The task: find the pressure that gives Hg2BiCl (R3m) a volume per atom of 35.895 Å³, within 0.100 Å³. We use PET-OMat-S in UPET. Only the settings 0, 0.5, 1 and 1.5 GPa are available for a run, and the search stays within them.

Starting at 0 GPa, we find 38.791 Å³.

So far the value is too high. We know that pressure lowers the volume per atom. This points to 0.5 GPa as the next setting, and it yields 37.837 Å³.

Drawing a straight line through the last two results, we expect the target at about 1.52 GPa. The closest setting we can use is 1.5 GPa, which yields 35.945 Å³.

The search ends here, since the result matches 35.895 Å³ within the tolerance.